For CdS (wurtzite), the share of S replaced by Te is varied until the Debye temperature comes to 192.6 K within 3.0 K. Runs use UPET 0.3.1 with PET-OMAD-S. Each run must use one of the following settings: 0, 25, 50, 75 and 100 %.

A first run at 75 % yields 163.5 K. This is too low, and one run does not show which way to go, so a second run is made at 25 %. It gives 193.4 K. The tolerance is met, which completes the search after two runs. Interpolation between the runs puts an exact 192.6 K at about 26.3 %.